## Formation energy as a selection criterion for crystals that contain niobium

From a set of 11 crystals that contain niobium, a crystal with a formation energy of -0.5381 eV/atom, allowing a deviation of 0.0600 eV/atom, is to be found. Each candidate is calculated individually in VASP at the PBEsol level.

The following table lists the mean nearest-neighbour distance of every candidate, as known from earlier calculations.

| candidate | structure | mean nearest-neighbour distance (Å) |
|---|---|---|
| ZrTi2NbSi6Ge2 | C222 | 2.582 |
| ZrHf3NbC3N2 | Imm2 | 2.246 |
| Nb2As3P | Cm | 2.534 |
| Ta5Nb | P-3m1 | 2.830 |
| NbW2Si6 | Fmmm | 2.619 |
| Ta2Nb4S15 | Cm | 2.376 |
| Ti2Nb3VN6 | P3m1 | 2.122 |
| Li2NbSbSe6 | R-3 | 2.568 |
| NbMo5N6 | C2/m | 2.152 |
| NbSi3C4 | R3m | 1.918 |
| NbMn2FeO6 | R3 | 1.971 |

The choice of candidates is guided by earlier results for crystals that contain niobium, in which a larger mean nearest-neighbour distance mostly goes with a higher formation energy.

A first calculation is made for NbMo5N6, yielding -0.7386 eV/atom.

This result is below the target, so a crystal with a larger mean nearest-neighbour distance is taken next: ZrHf3NbC3N2, whose mean nearest-neighbour distance is 2.246 Å. It gives -1.3445 eV/atom.

The result for ZrHf3NbC3N2 moved away from the target, contrary to the rule of thumb, which shows that the mean nearest-neighbour distance is not the only factor. The search is continued. A larger mean nearest-neighbour distance is sought in the next candidate because the last result lies below the target. This leads to NbW2Si6, with 2.619 Å, which gives -0.4940 eV/atom.

The target is thereby met within the tolerance, and this crystal is taken as the one looked for.